Selecting from crystals that contain boron by density

This search aimed to find, among 11 crystals that contain boron, one whose density came within 0.200 g/cm³ of 6.859 g/cm³. Each candidate was calculated in turn with rSCAN using VASP 6.6.1. For all candidates, the mean atomic mass had already been established. It is listed below.

```
candidate	mean atomic mass (u)
InB3N4 (P-43m)	25
Ta2MoB6 (R-3m)	58
B2BiAs (P-4m2)	76
TaGe2B (P3m1)	84
BNO4 (I-4)	15
B2SbP (P3m1)	44
GaBP2 (P-4m2)	36
CaSnB2O6 (R-3)	28
HfB12 (Fm-3m)	24
AlB2 (P6/mmm)	16
Fe2Co21B6 (Fm-3m)	49
```

For crystals that contain boron, a higher mean atomic mass had mostly coincided with a higher density in earlier results, so candidates were selected with this in mind. For the first candidate, AlB2, the calculation gave a density of 3.212 g/cm³. To bring the value up, the search moved to a higher mean atomic mass: Fe2Co21B6, with 49 u, gave 8.433 g/cm³. A straight line through the last two results placed the target at a mean atomic mass of about 39 u. Of the remaining candidates, GaBP2 came nearest, with 36 u, and gave 3.791 g/cm³. A linear estimate from the last two results put the target near a mean atomic mass of 45 u. The closest remaining candidate was B2SbP (44 u), which gave 4.900 g/cm³. The closest value obtained was 8.433 g/cm³, for Fe2Co21B6. The results up to that point, read together with the rule used to choose candidates, indicated that the wanted crystal would have a mean atomic mass between 44 u and 49 u. Because no remaining candidate had a mean atomic mass within that range, the search was concluded after four runs without a match.